## Finding the biaxial strain in the (10-10) plane that gives Ga4InSb4P (R3m) a set density

At which biaxial strain in the (10-10) plane does Ga4InSb4P (R3m) reach a density of 5.01 g/cm³, within 0.01 g/cm³? PET-OMat-S calculations in UPET answer this. Runs are possible only at 0, +1, +2 and +3 %.

At +3 %: 4.94 g/cm³. The current value is too low. As stretching a crystal usually lowers its density, +1 % is the setting to try next. It gives 5.08 g/cm³. A linear estimate puts the target at about +2.0 %, so +2 % is next and gives 5.01 g/cm³. The result is close enough to 5.01 g/cm³, so the search is complete after three runs.